I want to find which of the 11 crystals that contain arsenic reaches a minimum direct gap of 0.316 eV, within 0.070 eV. To answer this I calculate one candidate at a time with WC in FLEUR MaX-R8.1. The geometries come from an earlier relaxation with PBEsol.

Known values of the mean atomic mass for all candidates:

| candidate | structure | mean atomic mass (u) |
|---|---|---|
| Ag3AsS3 | R3c | 70.7 |
| TiCoAs | half-Heusler | 60.6 |
| GaAlAs2 | P3m1 | 61.6 |
| NaMgAs | P4/nmm | 40.7 |
| Al3Sb2As | P3m1 | 66.6 |
| SrZn2As2 | P-3m1 | 73.6 |
| AlInSbAs | Pmm2 | 84.6 |
| Al5As3P2 | R3m | 42.2 |
| Ga3AsP2 | P3m1 | 57.7 |
| AlInAsP | P3m1 | 61.9 |
| AlGa2As3 | I-4m2 | 65.2 |

Earlier results for crystals that contain arsenic show that those with a higher mean atomic mass mostly have a smaller minimum direct gap. This relation guides the choice among the candidates.

For AlInSbAs, the first candidate, I get 0.152 eV.

The value lies below the target, which points to a lower mean atomic mass. The next candidate is SrZn2As2, with 73.6 u, and it yields 0.298 eV.

That matches the target of 0.316 eV, and the search ends after two runs.